A target band gap among crystals of space group P-43m

There are 10 candidates, all crystals of space group P-43m. The goal is a band gap of 1.1 eV, with a tolerance of 0.1 eV. Calculations use PBEsol in FLEUR MaX-R8.1, one crystal at a time. These calculations start from structures relaxed with PBE.

For every candidate, the mean atomic mass is already known:

```
candidate	mean atomic mass (u)
AlGa3P4	45.0
SiGe4Sn3	84.3
Al3InAs4	61.9
Zn4Se3S	66.3
In4Sb3P	106.9
In4As3P	89.4
NbCu3S4	51.5
In4Sb3As	112.4
Ge7C	65.1
B4Sb3P	54.9
```

The choice is guided by earlier results for crystals of space group P-43m. There, a higher mean atomic mass usually means a smaller band gap.

The search starts with AlGa3P4. The result is 1.5 eV.

The value lies above the target. A candidate with a higher mean atomic mass is needed. Al3InAs4, at 61.9 u, gives 1.1 eV.

Al3InAs4 gives 1.1 eV. This meets the target, after two runs.